We determine, with PBE calculations in SIESTA, the biaxial strain in the (0001) plane that brings the volume per atom of CoNiCu2 (P3m1) to 11.249 Å³ within 0.020 Å³. The available settings are limited to -3, -2, -1 and 0 %.

At 0 %, the first run yields 11.407 Å³. Given that stretching a crystal usually gives it more volume and that the present value is too high, the next run uses −1 %. Its result is 11.251 Å³. The target value 11.249 Å³ is reached within the tolerance, which ends the search.